Calculations in the unnamed plane-wave code with PBE are used here. They should find the biaxial strain in the (0001) plane at which Co (hcp) reaches a density of 8.932 g/cm³, within 0.020 g/cm³. We may pick from -0.8, 0, +0.8 and +1.6 %. No other setting can be run.

The search begins at 0 %, with a result of 9.032 g/cm³.

Our value is too high. Because stretching a crystal usually lowers its density, the search moves toward +0.8 %. That run gives 8.927 g/cm³. This is within the tolerance. The search ends.